Films with (10-10) faces that contain aluminium and the search for a wanted surface energy

We look among 11 films with (10-10) faces that contain aluminium for one whose surface energy equals 0.66 J/m² to within 0.05 J/m². Each candidate in turn receives an EAM calculation in LAMMPS.

Previous calculations provide the mean nearest-neighbour distance of all candidates, and the following table summarizes them.

<table>
<tr><th>candidate</th><th>crystal structure</th><th>film</th><th>mean nearest-neighbour distance (Å)</th></tr>
<tr><td>TiAl(10-10)</td><td>P-3m1</td><td>5.1 Å</td><td>2.756</td></tr>
<tr><td>Al(10-10)</td><td>hcp</td><td>9.9 Å</td><td>2.730</td></tr>
<tr><td>Al3CoNi2(10-10)</td><td>P-3m1</td><td>3.5 Å</td><td>2.442</td></tr>
<tr><td>Al2Ni(10-10)</td><td>P-3m1</td><td>12.0 Å</td><td>2.431</td></tr>
<tr><td>AlCu(10-10)</td><td>R-3m</td><td>7.1 Å</td><td>2.514</td></tr>
<tr><td>Al3Ni2(10-10)</td><td>P-3m1</td><td>10.5 Å</td><td>2.417</td></tr>
<tr><td>Al3Cu(10-10)</td><td>P-3m1</td><td>7.2 Å</td><td>2.571</td></tr>
<tr><td>TaAl(10-10)</td><td>R-3m</td><td>6.8 Å</td><td>2.775</td></tr>
<tr><td>MgAl(10-10)</td><td>R-3m</td><td>9.6 Å</td><td>2.799</td></tr>
<tr><td>AlNi(10-10)</td><td>R-3m</td><td>6.3 Å</td><td>2.435</td></tr>
<tr><td>Al2Co(10-10)</td><td>P-3m1</td><td>4.8 Å</td><td>2.493</td></tr>
</table>

The choice of the next candidate follows a trend seen in earlier results for films with (10-10) faces that contain aluminium: a larger mean nearest-neighbour distance mostly comes with a lower surface energy. For Al3Ni2(10-10), our first candidate, the calculation yields 1.95 J/m². The value lies above the target. We therefore choose TiAl(10-10), with a larger mean nearest-neighbour distance of 2.756 Å, and obtain 1.08 J/m². This result is too high, so we turn to a crystal with a larger mean nearest-neighbour distance: MgAl(10-10), whose mean nearest-neighbour distance is 2.799 Å. It gives 0.65 J/m². With this crystal the search reaches its goal. It takes three runs in all.